Pressure as a handle on the lattice parameter c of Ti3TaSi4 (Pmmm)

For Ti3TaSi4 (Pmmm), we want the pressure that gives a lattice parameter c of 7.515 Å within 0.002 Å. Calculations with PET-MAD-S 1.6 in UPET settle this. Only the settings 0, 1.5, 3 and 4.5 GPa are available for runs.

At 0 GPa, the first result is 7.528 Å.

Because pressure usually shortens the lattice parameters, a value that is too high calls for 1.5 GPa next. This run gives 7.515 Å.

That meets the target: at 1.5 GPa, the result is 7.515 Å, after two runs in all.